This section asks which biaxial strain in the (0001) plane gives AlIn4As2P3 (R3m) a density of 4.781 g/cm³, within 0.007 g/cm³, and answers it with GFN1-xTB calculations in tblite. Calculations can be done at -2.4, -1.6, -0.8 and 0 % and at no other setting.

Starting at 0 %, the result is 4.741 g/cm³.

It is known that stretching a crystal usually lowers its density. With the current value too low, the search continues at −1.6 %, which yields 4.830 g/cm³.

A linear estimate from the last two runs puts the target at about −0.72 %. The nearest available setting, −0.8 %, gives 4.785 g/cm³.

The result lies close enough to 4.781 g/cm³, so the search stops after three runs.